The aim was a lattice parameter c of 7.4503 Å for ReB2 (P6_3/mmc), to within 0.0040 Å, by adjusting the pressure. The calculations used PBE in Quantum ESPRESSO. Please keep in mind that only 0, 4, 8, 12 and 16 GPa can be computed. Intermediate settings are not accessible.

At 0 GPa, the calculation gives 7.4892 Å. Because pressure usually shortens the lattice parameters, and the current value is too high, the appropriate next step is 8 GPa. The run there gives 7.4486 Å. This agrees with 7.4503 Å within the tolerance, so no further runs are needed. An interpolation between the runs places 7.4503 Å itself near 7.67 GPa.